Finding the right biaxial strain in the (001) plane for a chosen density in InB3N4 (P-43m)

At which biaxial strain in the (001) plane does the density of InB3N4 (P-43m) reach 5.293 g/cm³, give or take 0.007 g/cm³? Calculations with PBEsol in Quantum ESPRESSO can answer that. Runs are possible at -0.75, 0, +0.75 and +1.5 %, and at no other settings.

The first run, at -0.75 %, gives 5.345 g/cm³. With the current value too high, we can use a simple physical fact. Stretching a crystal usually lowers its density. Following this, the search moves to 0 % and obtains 5.297 g/cm³. That is close enough, and the search ends.